Among 13 crystals that contain selenium, a crystal is sought whose transverse speed of sound equals 2.208 km/s to within 0.050 km/s. Candidates are calculated one after the other with PET-OMat-S in UPET.

The known mean atomic masses of the candidates are listed in the table below.

| candidate | structure | mean atomic mass (u) |
|---|---|---|
| Zn2CdSe2S | I-4m2 | 72.2 |
| Hg5Te4Se | R3m | 159.2 |
| MgCd5Te3Se3 | P3m1 | 100.5 |
| Cd3SeS2 | Imm2 | 80.1 |
| Ta2NbVSe8 | P-1 | 94.8 |
| Zn4Se3S | P3m1 | 66.3 |
| InCuSe2 | C2/m | 84.1 |
| Na3SbSe3S | R3m | 57.5 |
| Be3HgSeS3 | P3m1 | 50.3 |
| Li2Ga2Te3Se | Fmm2 | 76.9 |
| LiCrSeS | Cm | 42.5 |
| Cd2CuAg3Sn2Se8 | C2 | 92.6 |
| AlGa2Cd3As3Se3 | Cm | 80.4 |

Within crystals that contain selenium, earlier results show a lower transverse speed of sound mostly accompanying a higher mean atomic mass, which guides the selection.

For Zn4Se3S, the first candidate, the calculated transverse speed of sound is 2.403 km/s.

Since the value is too high, a candidate with a higher mean atomic mass follows, namely Cd3SeS2 with 80.1 u. The calculation gives 1.849 km/s.

A straight line through the last two results puts the target at a mean atomic mass of about 71.2 u. Of the remaining candidates, Zn2CdSe2S comes nearest (72.2 u), and it gives 2.195 km/s.

The search is complete, since this crystal meets the target, 2.208 km/s.